I ran r2SCAN in the unnamed code to find the biaxial strain in the (001) plane at which TiAg (P4/nmm) reaches a mean nearest-neighbour distance of 2.812 Å. The tolerance was 0.002 Å. At the moment the only settings I can compute are -1.5, 0, +1.5 and +3 %.

I started at 0 %. That gives 2.838 Å. The current value is too high. The relevant fact here is that stretching a crystal usually moves its atoms apart. Following it, the next setting is −1.5 %. That run gives 2.813 Å. This one is within the tolerance. The search is finished.